# Which of the crystals that contain tin meets a target band gap

Among 9 crystals that contain tin, one with a band gap of 2.679 eV within 0.200 eV is the goal. We compute the band gap candidate by candidate with mBJ in VASP 6.6.1. All calculations start from structures that PBEsol had already relaxed.

The following table gives the known mean atomic mass of all candidates.

| candidate | structure | mean atomic mass (u) |
|---|---|---|
| Si2GeSnO8 | Imm2 | 31 |
| Hf2SnPbO6 | P4/mmm | 78 |
| SnSe | rock salt | 99 |
| GeSnSe4 | I-4 | 85 |
| HfSn3O8 | P-4m2 | 55 |
| Cd2Sn2SeS3 | Cm | 80 |
| Si2GeSnO8 | Immm | 31 |
| SnPbBi2O6 | R32 | 84 |
| ScSn2BiO6 | P4/mmm | 59 |

For crystals that contain tin, earlier results link a higher mean atomic mass to a smaller band gap in most cases, and the search relies on this link.

For the first candidate, Si2GeSnO8 (Immm), the calculation gives 4.115 eV. Too high, so we pick a crystal with a higher mean atomic mass. The choice is HfSn3O8, at 55 u, which gives 2.692 eV. With this result, the search has found the crystal it looks for.